The question here is at which biaxial strain in the (001) plane the in-plane stress of PbTe (rock salt) reaches -3.200 GPa, within 0.300 GPa. Calculations with PBEsol in Quantum ESPRESSO are used to answer it. Runs are possible at -2, -1, +1 and +2 % and at no other setting.

Starting at +2 %, the calculation gives 2.271 GPa.

With the result too high, the choice of the next setting follows from the fact that more stretching needs more tensile stress. Running -1 % gives -1.385 GPa.

Drawing a straight line through the last two results gives about -2.5 % for the target. The closest setting that can be run is -2 %. It gives -3.010 GPa.

That is within the accepted range of the target, so the search finishes here.